The aim here is to find the biaxial strain in its plane at which the film height of PtS2 (single layer) reaches 2.46 Å, within 0.01 Å. The calculations use GFN1-xTB in tblite 0.8.0. The settings available for the runs were 0, +1, +2 and +4 %, and no others.

We start at 0 %, which gives 2.51 Å. With the first run at an extreme setting and its value too high, every remaining setting lies on one side of it. Of these, we take +2 % next, and it gives 2.41 Å. From the last two runs, a linear estimate gives about +1.0 %. We take the nearest available setting, +1 %, and obtain 2.46 Å. The result is within the tolerance, so the search is complete after three runs in total.